Looking for the strain along [0001] under uniaxial stress that gives YScInN3 (P3m1) the wanted mean nearest-neighbour distance

We want the mean nearest-neighbour distance of YScInN3 (P3m1) at 2.2946 Å, within 0.0007 Å, and need the strain along [0001] under uniaxial stress that gets us there. Method: PBEsol, program: Quantum ESPRESSO. The available settings are limited to -3, -2, -1 and 0 %, and the answer must be sought among these.

Starting point 0 %, result 2.3037 Å. -1 % is the next setting to try, since the current value is too high and stretching a crystal usually moves its atoms apart. It comes out at 2.2998 Å. Going by a linear estimate, about -2.3 %. The nearest setting is -2 %, giving 2.2961 Å. Right direction, not far enough yet. Next is -3 %: 2.2927 Å. Neither -3 % nor -2 % gets within the tolerance of the target, although 2.2946 Å lies between their results and the two settings are neighbours. The nearer one is -2 %, with 2.2961 Å. A straight line through both results crosses 2.2946 Å at about -2.4 %.